The question is at which pressure the band gap of CdPbS2 (P3m1) equals 1.107 eV, to within 0.010 eV. It is answered by PBE calculations carried out in VASP 6.6.1. Runs are available only at the following settings: 0, 1.5, 3 and 4.5 GPa.

At 0 GPa, the calculated value is 1.260 eV. Run 1 was made at an extreme setting, and its result was too high. The search therefore continues on one side only, with 1.5 GPa. Result: 1.181 eV. Assuming a linear dependence between the last two runs gives 2.9 GPa. The closest setting available, 3 GPa, yields 1.107 eV. This value lies within the tolerance around the target of 1.107 eV, so the search stops here.